The aim is to find which of 12 crystals that contain indium has an elastic constant C11 of 333.94 GPa, within 10.00 GPa, calculating one candidate at a time with PBE in VASP 6.6.1.

Listed here is formation energy for the candidates, as found in earlier calculations.

| candidate | formation energy (eV/atom) |
|---|---|
| ScInCu2 (Heusler) | -0.317 |
| AlInB2N4 (P3m1) | -0.329 |
| AlInAs2 (R3m) | -0.338 |
| AlInS3 (R-3) | -0.764 |
| AlIn4As4P (R3m) | -0.270 |
| Sc3InN4 (Pm-3m) | -1.307 |
| Al3In2SbAs4 (R3m) | -0.302 |
| Mg2MnIn (Heusler) | 0.149 |
| GaInP2 (P-4m2) | -0.303 |
| AlGa2InO6 (R3) | -2.010 |
| In5Sb2As2P (R3m) | -0.156 |
| LiInO2 (R-3m) | -1.719 |

Guiding the choice is a rule from earlier results for crystals that contain indium: as formation energy rises, elastic constant C11 mostly falls.

The search begins with ScInCu2, which gives 126.93 GPa.

Since the result is too low, LiInO2 is chosen next for its lower formation energy of -1.719 eV/atom, and it gives 224.23 GPa.

Too low. Next is AlGa2InO6, whose formation energy of -2.010 eV/atom is lower, with a result of 341.59 GPa.

The search is complete after three runs, since this crystal meets the target.